The aim is a transverse speed of sound of 3.787 km/s for Na2O (antifluorite), within 0.005 km/s, and the pressure needed for it is determined by calculation (PBEsol, VASP). The choice of setting is confined to 0, 2.5, 5 and 7.5 GPa, as runs cannot be performed anywhere else.

A first run was made at 0 GPa, giving 3.629 km/s.

As the value from the first run, made at the edge of the available settings, was too low, only settings on one side are left to be considered. The run with 5 GPa gives 3.784 km/s.

The value is accepted, since it falls within the tolerance of the target. The search ends after two runs.